# Searching among crystals of space group C2/m for a chosen mean nearest-neighbour distance

The aim is to find which of 11 crystals of space group C2/m has a mean nearest-neighbour distance of 2.0938 Å, within 0.0300 Å. The mean nearest-neighbour distance is calculated for one candidate at a time, with PBEsol in VASP. Each candidate's mean atomic mass is already available. The values are given below.

```json
[
  {"candidate": "Ru2W3Si10", "mean atomic mass (u)": 68.97},
  {"candidate": "HfSi2GeO8", "mean atomic mass (u)": 36.27},
  {"candidate": "MgFeO2", "mean atomic mass (u)": 28.04},
  {"candidate": "AuSe", "mean atomic mass (u)": 137.97},
  {"candidate": "ScAl3N4", "mean atomic mass (u)": 22.74},
  {"candidate": "La4AlAgSn2", "mean atomic mass (u)": 115.99},
  {"candidate": "Sc5Al3N8", "mean atomic mass (u)": 26.11},
  {"candidate": "Sc2Ga2SiO8", "mean atomic mass (u)": 29.65},
  {"candidate": "Sc5Al2As7", "mean atomic mass (u)": 57.37},
  {"candidate": "TiNbN2", "mean atomic mass (u)": 42.20},
  {"candidate": "Ga2SbAs", "mean atomic mass (u)": 84.03}
]
```

Among crystals of space group C2/m, a higher mean atomic mass mostly goes with a larger mean nearest-neighbour distance, as earlier results show. The search uses this to choose the next candidate.

The search starts with Sc2Ga2SiO8, which gives 1.8436 Å. Since the result is too low, Sc5Al2As7 is chosen next for its higher mean atomic mass of 57.37 u. It yields 2.6433 Å. Line through the last two results: mean atomic mass ≈ 38.32 u. Nearest candidate left is HfSi2GeO8 at 36.27 u. It gives 1.8265 Å. A straight line through the last two points indicates a mean atomic mass of about 43.18 u, and TiNbN2, whose mean atomic mass of 42.20 u is the nearest among the rest, returns 2.1098 Å. The result meets the target of 2.0938 Å within the tolerance. This crystal is the one sought, and the search ends after four runs.